# ZnHgSe2 (P3m1): finding the right biaxial strain in the (10-10) plane for a target density

Goal for ZnHgSe2 (P3m1): find the biaxial strain in the (10-10) plane at which its density reaches 6.63 g/cm³, within 0.01 g/cm³. We calculate this with PBE in GPAW 26.7.0. The available settings are limited to -1.6, -0.8, 0, +0.8 and +1.6 %, and the answer must be sought among these.

At 0 % the first run comes out at 6.52 g/cm³. With the value too low and knowing that stretching a crystal usually lowers its density, we step over to −0.8 %. That run gives 6.57 g/cm³. A straight line through the last two runs hits the target at about −1.76 %. The nearest available setting is −1.6 %, which gives 6.63 g/cm³. That is within the tolerance, so the search stops here after three runs.